I looked for the share of I replaced by Br at which the band gap of MgI2 (single layer) hits 5.5 eV (tolerance 0.1 eV), using HSE06@PBE in GPAW. Relaxation was done separately, with LDA. Runs are only available at 0, 37.5, 62.5, 87.5 and 100 %.

Starting at 62.5 %: 5.0 eV. That is too low, and one run doesn't tell which way to go, so I tried 0 %: 4.6 eV.

Wrong way. Going to the other side, 87.5 % gives 5.6 eV. That meets the target of 5.5 eV within the tolerance, so no further runs are needed.